## Crystals that contain tin screened for a given volume per atom

The question is which of 9 crystals that contain tin has a volume per atom of 24.857 Å³, within 0.700 Å³. The volume per atom is calculated for one candidate at a time with SevenNet-l3i5 in SevenNet 0.13.0. The candidates are listed with their known mean atomic mass.

| candidate | structure | mean atomic mass (u) |
|---|---|---|
| TaSn2BiO6 | Fm-3m | 72.3 |
| SnSiO4 | P2_1/c | 35.1 |
| HfSi2SnO8 | P-1 | 40.1 |
| Sn4PbSe5 | I4/mmm | 107.7 |
| Ge7Sn | Pmm2 | 78.4 |
| Ni3AuSn2 | P6/mmm | 101.7 |
| MgSnBi2 | R3m | 140.2 |
| SnSiO3 | P2/c | 39.0 |
| Sr2SnPbO6 | P4/mmm | 59.7 |

Earlier results for crystals that contain tin show that those with a higher mean atomic mass mostly have a larger volume per atom. This was used to guide the choice of candidates.

Sn4PbSe5 is calculated first, and its volume per atom comes out as 28.305 Å³. With the result above the target, Ge7Sn is calculated next, as its mean atomic mass of 78.4 u is lower. This yields 25.040 Å³. Since the result lies within the tolerance of the target, the search among the crystals is ended here, after two runs.